To identify a crystal with an ionisation energy of 5.7 eV (tolerance 0.2 eV) among 10 films that contain caesium, HSE06@PBE calculations were run in GPAW for one candidate at a time. The geometries used here were taken from earlier relaxations with PBE.

Earlier calculations had given the band gap of every candidate. These values are collected in the following table.

```json
[
  {"candidate": "CsPbBr3(010)", "crystal structure": "Pnma", "film": "4.7 Å", "band gap (eV)": 4.65},
  {"candidate": "CsBiF6(11-20)", "crystal structure": "R-3", "film": "4.1 Å", "band gap (eV)": 5.32},
  {"candidate": "Cs2HF(11-20)", "crystal structure": "R-3m", "film": "4.4 Å", "band gap (eV)": 3.19},
  {"candidate": "Cs3RbK2Au6Se6(010)", "crystal structure": "–", "film": "11 Å, K at the surface", "band gap (eV)": 2.39},
  {"candidate": "Cs2PbCl6(111)", "crystal structure": "Fm-3m", "film": "12.5 Å", "band gap (eV)": 2.69},
  {"candidate": "Cs2BrCl(10-10)", "crystal structure": "R-3m", "film": "4.4 Å", "band gap (eV)": 4.43},
  {"candidate": "CsI(110)", "crystal structure": "CsCl type", "film": "6.6 Å", "band gap (eV)": 4.29},
  {"candidate": "Cs6InAs3(010)", "crystal structure": "P2_1/m", "film": "12.9 Å", "band gap (eV)": 0.73},
  {"candidate": "Cs2HgO2(110)", "crystal structure": "I4/mmm", "film": "12.8 Å", "band gap (eV)": 3.54},
  {"candidate": "CsKTe3(110)", "crystal structure": "Cmc2_1", "film": "20.8 Å", "band gap (eV)": 1.08}
]
```

Earlier results for films that contain caesium had shown a tendency for those with a larger band gap to have a higher ionisation energy as well, and the search made use of this.

The search began with Cs3RbK2Au6Se6(010), which gave 4.7 eV. The value was below the target. A crystal with a larger band gap, Cs2HF(11-20) at 3.19 eV, was calculated next and yielded 3.8 eV. The result for Cs2HF(11-20) moved away from the target, against the rule of thumb, so the band gap did not determine the outcome by itself. The search continued. As the last result was too low, the search moved to a larger band gap and took CsI(110) (4.29 eV), giving 5.7 eV. With this result, the crystal that was looked for had been found.